Locating the biaxial strain in the (110) plane at which Zr2HfNbO8 (P-4m2) reaches the wanted density

We look for the biaxial strain in the (110) plane that gives Zr2HfNbO8 (P-4m2) a density of 7.271 g/cm³, to within 0.030 g/cm³, using PET-OMat-S in UPET 0.3.1. We can run the calculations only at -3, -1.5, 0, +1.5 and +3 %.

At +1.5 % the calculation returns 6.951 g/cm³. The current value is too low. Because stretching a crystal usually lowers its density, the search continues with 0 % and gets 7.112 g/cm³.

The linear estimate from the last two runs points to -1.5 %. We run at -1.5 %, the closest setting we have, and get 7.282 g/cm³. This meets the target of 7.271 g/cm³, so no further runs are needed.